**Search over biaxial strain in its plane for a target maximum zone-centre phonon frequency without LO shift in FeBr2 (single layer)**

The task was to find the biaxial strain in its plane at which the maximum zone-centre phonon frequency without LO shift of FeBr2 (single layer) reached 244.2 cm⁻¹, within 0.8 cm⁻¹. This was determined with LDA calculations in SIESTA 5.4.2. Runs were possible only at 0, +1, +2 and +3 %.

The search started at 0 %, which gave 249.8 cm⁻¹.

Since the first run was already at the limit of the range and gave too high a value, the remaining settings all lay in one direction. +1 % was selected next. Result: 243.7 cm⁻¹.

That value lay within the tolerance, and the search was closed.

Interpolated between the runs, exactly 244.2 cm⁻¹ would have been reached at about +0.92 %.